## Selecting one of the crystals that contain manganese by its mean nearest-neighbour distance

Among 11 crystals that contain manganese, I looked for one with a mean nearest-neighbour distance of 2.611 Å (within 0.020 Å), calculating candidates one by one with LDA in VASP 6.6.1. The mean atomic mass is already known for all candidates:

\begin{tabular}{lrr}
\hline
candidate & structure & mean atomic mass (u) \\
\hline
MnFe2Co2 & I4mm & 57 \\
Nb2MnGe & Ama2 & 78 \\
Mn2FePd3 & Cmmm & 81 \\
MnCoAs & P4/nmm & 63 \\
MnNiP & Pnma & 48 \\
Mn2CoAuO4 & Pmmm & 54 \\
MnFeCo & P3m1 & 57 \\
MnSi & P2\_13 & 42 \\
MnCo2Si & Heusler & 50 \\
Li2MnO3 & C2/m & 19 \\
MnCu2 & P-3m1 & 61 \\
\hline
\end{tabular}

For crystals that contain manganese, previous results indicate that the mean atomic mass and the mean nearest-neighbour distance tend to rise together: where the mean atomic mass is higher, the mean nearest-neighbour distance is mostly larger as well. This informs the order of candidates.

The calculation for MnCo2Si, the first candidate, gives 2.387 Å.

That is too low, so the next candidate should have a higher mean atomic mass: MnCoAs, at 63 u. It gave 2.323 Å.

The result for MnCoAs moved away from the target, against the rule of thumb, so the mean atomic mass is evidently not all that counts. Since the result is below the target, I chose a crystal with a higher mean atomic mass, namely Mn2FePd3 (81 u), which gave 2.612 Å.

That matches the target of 2.611 Å, so this crystal is the one looked for.